Calculations with PBEsol in VASP were used to determine the pressure at which CaSe (rock salt) attains a density of 4.17 g/cm³, within 0.02 g/cm³. Only the settings 0, 2, 4 and 6 GPa are accessible in the present set of runs.

Starting from 0 GPa, we obtain 3.90 g/cm³.

At this stage the result was too low. It is known that pressure raises the density, so 4 GPa was chosen next, giving 4.17 g/cm³.

Since this result is within the tolerance, no further runs were needed. In total, the search took two runs.